Matching a required density within a set of crystals that contain silicon

This record covers a search among 13 crystals that contain silicon for a density of 10.0 g/cm³ within 0.2 g/cm³. The density of each candidate was calculated individually, using PBE in VASP 6.6.1. The table below gives the known mean atomic mass for every candidate.

| candidate | structure | mean atomic mass (u) |
|---|---|---|
| HfMo2SiC2 | P3m1 | 70.4 |
| RuSi | P2_13 | 64.6 |
| LaAlPt2Si | P4/nmm | 116.8 |
| Li4Cd2SiGeO8 | C2 | 30.1 |
| Si2SbAs3O14 | P3 | 31.3 |
| Zn2FeSi | Heusler | 53.7 |
| ZrSiSn2O8 | Cm | 40.4 |
| NiPd2Si6 | I4/mmm | 48.9 |
| WSi2GeO8 | P3m1 | 36.7 |
| VW2MoSi8 | P4/mmm | 61.6 |
| YSi2 | I4/mmm | 48.4 |
| Hf2TiMoSi4 | Pmm2 | 76.6 |
| TiPd3Si3Ge | Pm | 65.5 |

The candidates were ordered using a trend found in earlier results for crystals that contain silicon: those with a higher mean atomic mass mostly had a higher density. A first calculation for HfMo2SiC2 returned 8.9 g/cm³. Since the value fell short of the target, Hf2TiMoSi4 was chosen for its higher mean atomic mass of 76.6 u. The result was 7.8 g/cm³. The result for Hf2TiMoSi4 moved away from the target, contrary to the rule of thumb, so the mean atomic mass was not all that counted. The search continued. To bring the value up, a higher mean atomic mass was needed. LaAlPt2Si, at 116.8 u, was calculated and returned 10.1 g/cm³. This crystal fulfilled the target, 10.0 g/cm³, and the search ended after three runs.